The task is to find the biaxial strain in the (001) plane at which the density of CaC2 (I4/mmm) reaches 2.204 g/cm³, within 0.009 g/cm³. Calculations with SevenNet-0+D3(BJ) in SevenNet 0.13.0 answer it. Only 0, +1.5, +3 and +4.5 % can be used. Other settings are not available for runs.

At 0 %, the first calculation gives 2.270 g/cm³. So far the result is too high. Since stretching a crystal usually lowers its density, the search moves to +3 %. That run gives 2.149 g/cm³. The last two runs define a straight line. It meets the target near +1.6 %. The run is made at +1.5 %, the nearest setting, and gives 2.209 g/cm³. The result meets the target of 2.204 g/cm³ within the tolerance. The search stops after three runs.